## The thickness of a film with (11-20) faces required for a chosen mean nearest-neighbour distance in NaCoO2 (R-3m)

The mean nearest-neighbour distance of NaCoO2 (R-3m) depends on the thickness of a film with (11-20) faces. We seek the setting that gives 1.962 Å, within 0.001 Å, using calculations with PBEsol in GPAW. Calculations are available only at the following settings: 4.3, 5.8, 7.2 and 8.7 Å.

A first calculation at 8.7 Å gives a value of 1.981 Å. The first run was made at the extreme setting, and the value obtained is too high. Only settings on one side remain, so 7.2 Å is taken next. It gives 1.977 Å. We have moved the right way but have not yet gone far enough. A run at 5.8 Å gives 1.965 Å. The last step went in the right direction but not far enough, so we go further, to 4.3 Å. This gives 1.962 Å. The result is within the tolerance, so the target of 1.962 Å is met and no further runs are needed.